# Finding the pressure that gives CaSi (Cmcm) a wanted density

We want the density of CaSi (Cmcm) to be 2.543 g/cm³, within 0.020 g/cm³, and vary the pressure to get there. The calculations use PET-MAD-S 1.6 in UPET. Possible runs are restricted to the settings 0, 2, 4, 6 and 8 GPa.

A first calculation at 0 GPa gives 2.380 g/cm³. Current value: too low. Because pressure raises the density, the search moves toward 2 GPa. Result: 2.466 g/cm³.

The linear estimate from the last two runs is about 3.8 GPa. The nearest setting that can be used is 4 GPa. It gives 2.545 g/cm³. That is close enough to the target 2.543 g/cm³, and the search ends after three runs.